# Selecting from crystals of three elements a crystal with a chosen effective electron mass

We now seek, among 12 crystals of three elements, a crystal with an effective electron mass of 0.567 mₑ, allowing 0.020 mₑ. The effective electron mass is obtained with PBEsol+D3 in SIESTA for one candidate after another.

The table below lists the band gap of each candidate, as known from earlier calculations.

| candidate | structure | band gap (eV) |
|---|---|---|
| MgZn3O4 | P3m1 | 1.3 |
| Mg4SeO3 | Pm-3m | 3.1 |
| Cd3SeS2 | I-4m2 | 1.0 |
| SiGe3O8 | Immm | 1.9 |
| K3BrCl2 | P-3m1 | 4.7 |
| Cs2SiF6 | Fm-3m | 7.5 |
| Mg2Zn3O5 | R3m | 1.5 |
| K3CdH5 | I4/mcm | 3.4 |
| BaClF | P4/nmm | 5.7 |
| Zn3Te2Se | P3m1 | 0.7 |
| Al2SbP | P3m1 | 0.3 |
| Ga5Sb4P | I-4 | 0.3 |

For crystals of three elements, previous results indicate that the band gap and the effective electron mass tend to rise together, those with a larger band gap mostly having a larger effective electron mass. We use this to pick candidates.

We begin with SiGe3O8 and obtain 0.274 mₑ.

To bring the value up, we move to a larger band gap and take BaClF, at 5.7 eV. The calculation gives 0.576 mₑ.

This crystal satisfies the search, which ends here after two runs.